A maximum zone-centre phonon frequency without LO shift of 395.47 cm⁻¹, within 20.00 cm⁻¹, is the target of this search among 12 crystals that contain gallium. For each candidate, the maximum zone-centre phonon frequency without LO shift is obtained from a separate SevenNet-0 calculation in SevenNet.

The candidates are listed below together with their mean atomic mass, which is known beforehand.

| candidate | structure | mean atomic mass (u) |
|---|---|---|
| AlGaPN | Pmm2 | 35.4 |
| AlGa2SbN2 | P3m1 | 52.7 |
| Al4GaAsP4 | R3m | 37.6 |
| Al2Ga4Sb3P3 | P-4m2 | 65.9 |
| AlGaO3 | R-3 | 28.9 |
| GaIn4As2P3 | I-4m2 | 77.2 |
| GaAs | wurtzite | 72.3 |
| YGa6InN8 | C2/m | 45.9 |
| Al3Ga2As5 | R3m | 59.5 |
| Ga5As4P | Imm2 | 67.9 |
| La2GaPt2As | Imm2 | 135.4 |
| Ga4InSb2P3 | Cm | 73.0 |

In earlier results for crystals that contain gallium, the maximum zone-centre phonon frequency without LO shift is mostly lower when the mean atomic mass is higher. The selection of candidates is based on this.

A first calculation is made for La2GaPt2As, yielding 194.22 cm⁻¹. The last result falls short of the target. A candidate with a lower mean atomic mass is therefore calculated: GaIn4As2P3 (77.2 u), which yields 304.76 cm⁻¹. Drawing a straight line through the last two points, the target should sit near a mean atomic mass of 29.4 u. AlGaO3 is nearest among those left, with 28.9 u, and comes out at 678.50 cm⁻¹. From the last two results, a linear estimate points to a mean atomic mass of roughly 65.5 u. Among those left, Al2Ga4Sb3P3 is closest with 65.9 u. It returns 361.96 cm⁻¹. A linear estimate from the last two results places the target near a mean atomic mass of 62.0 u. The closest remaining candidate is Al3Ga2As5, at 59.5 u, which yields 307.79 cm⁻¹. Contrary to expectation, Al3Ga2As5 gives a value further from the target. This indicates that the mean atomic mass is not all that counts, and further candidates are considered. A lower mean atomic mass is sought in the next candidate because the last result lies below the target. This leads to Al4GaAsP4, with 37.6 u, which gives 405.99 cm⁻¹. With this result inside the tolerance, the crystal is identified as the one sought, after six runs.